This entry follows a search through 9 crystals of two elements for a minimum direct gap of 4.220 eV, within 0.200 eV. Each candidate is calculated in turn with r2SCAN+D3(BJ), using GPAW. Before these calculations, all structures had been relaxed with HSE06.

Here is the mean atomic mass of every candidate, known beforehand:

```
candidate  structure  mean atomic mass (u)
ZnS         P4_2/mnm                 48.72
MgS         P4_2/mnm                 28.18
CdS         P4_2/mnm                 72.23
BeS         P4_2/mnm                 20.54
SiO2        I4_1/amd                 20.03
InP         wurtzite                 72.90
SiO2            C2/m                 20.03
SiO2        fluorite                 20.03
SiO2          rutile                 20.03
```

For crystals of two elements, earlier results point to a rule: a higher mean atomic mass usually means a smaller minimum direct gap. That guides the choice of candidates.

Starting with InP, we get 1.108 eV. Since that is too low, we pick ZnS, whose mean atomic mass is lower at 48.72 u. Its result is 2.771 eV. A linear estimate from the last two results points to a mean atomic mass of about 27.65 u. The closest remaining candidate is MgS, at 28.18 u, and it gives 4.084 eV. That matches the target of 4.220 eV, so the search ends here.